The question taken up next concerns KNaH4N2 (Pm): which pressure gives it a minimum direct gap of 2.565 eV, to within 0.020 eV? It is settled by calculations with r2SCAN in VASP. Calculations are available at 0, 1.5, 3 and 4.5 GPa and at no other settings.

The first run, at 0 GPa, gives 2.380 eV. Too low a value from the first run, made at the end of the available range, leaves only one direction open. The next run therefore uses 1.5 GPa and gives 2.556 eV. This lies within the tolerance of the target, and the search ends after two runs.